We search for the biaxial strain in the (001) plane that brings the volume per atom of K2OsBrCl5 (I4mm) to 29.087 Å³, with a tolerance of 0.070 Å³. Each run uses SevenNet-l3i5 in SevenNet 0.13.0. Only the settings -3, -1.5, 0, +1.5 and +3 % are available for runs.

We start at +3 % and obtain 29.423 Å³. It is known that stretching a crystal usually gives it more volume. The value so far is too high, so the next run uses 0 %, with a result of 28.737 Å³. From the last two runs, a linear estimate gives roughly +1.5 %. The nearest setting is +1.5 %, with a result of 29.053 Å³. The result lies within the tolerance, and the target of 29.087 Å³ is met after three runs.